Using HSE06 in the unnamed plane-wave code, we look for the pressure at which SiO2 (Pa-3) has a band gap of 6.72 eV, give or take 0.01 eV. We can only run the calculation at 0, 1.5, 3 and 6 GPa.

To begin with, we calculate at 0 GPa and get 6.64 eV. A first run at the outermost setting gave a value that was too low. The only way to go from there is toward the other end, so we tried 3 GPa next and got 6.79 eV. Following a straight line through the last two runs, the target falls at about 1.6 GPa. So the next run is at 1.5 GPa, the nearest available setting, giving 6.72 eV. With that, the result is within the tolerance and the search is done.